**Finding the pressure that gives Sr3SiSe (P3m1) a target minimum optical phonon frequency**

The minimum optical phonon frequency of Sr3SiSe (P3m1) depends on the pressure, and PBE runs in VASP 6.6.1 are used to find where it reaches 64 cm⁻¹, within 1 cm⁻¹. The set of permitted settings is limited to 0, 1, 2 and 4 GPa.

The first run, at 2 GPa, gives 54 cm⁻¹. The value is below the target, and the direction is not yet known. A second run is made at 4 GPa, giving 65 cm⁻¹.

With this result inside the tolerance, the workflow finishes after two runs. Interpolation between the runs places the exact value of 64 cm⁻¹ at about 3.82 GPa.